### Finding the strain along [001] under uniaxial stress at which WSi2 (I4/mmm) reaches a target maximum zone-centre phonon frequency without LO shift

The aim of this numerical experiment is to find the strain along [001] under uniaxial stress at which the maximum zone-centre phonon frequency without LO shift of WSi2 (I4/mmm) reaches 489.2 cm⁻¹, within 3.0 cm⁻¹, using PBE calculations in VASP. Within the present set of calculations, the setting can take only the values -3.6, -2.4, -1.2 and 0 %, and values in between are not accessible.

We begin at 0 %, where the calculation yields 434.4 cm⁻¹.

The extreme setting used in the first run produced a value that was too low, which leaves only one side of the range open. The run with -1.2 % follows and gives 451.4 cm⁻¹.

A linear estimate based on the two latest runs puts the target near -3.9 %. Running at -3.6 %, the nearest available setting, we obtain 490.5 cm⁻¹.

With this value inside the tolerance, the search is complete after three runs.

For reference, all runs are summarized below in the order in which they were made.

| strain (%) | max. phonon at Γ, no LO shift (cm⁻¹) |
|---|---|
| 0 | 434.4 |
| -1.2 | 451.4 |
| -3.6 | 490.5 |